The question is which biaxial strain in the (001) plane gives Co2Pd (Immm) a density of 10.23 g/cm³, allowing 0.03 g/cm³. It is settled by PBEsol calculations in VASP. Runs exist for -3, -1.5, 0, +1.5 and +3 % only.

Starting at -3 % yields 10.69 g/cm³.

At this point the value is too high. From physics, stretching a crystal usually lowers its density, so 0 % comes next, with a result of 10.40 g/cm³.

The last two runs, joined by a straight line, point to roughly +1.8 %. +1.5 % is the closest setting available and yields 10.24 g/cm³.

With that, the result lies within the tolerance, and the search stops after three runs.